At which biaxial strain in the (0001) plane does the density of Si7Ge3 (R3m) come to 3.31 g/cm³, within 0.01 g/cm³? We run PET-OMat-S calculations in UPET to find out. We restrict the search to -1.5, 0, +1.5 and +3 %, since the setup allows runs at these settings only.

The first run, at 0 %, gives 3.23 g/cm³. The result so far is too low. Since stretching a crystal usually lowers its density, the search moves to −1.5 %, which gives 3.31 g/cm³. This falls within the tolerance, which completes the search in two runs.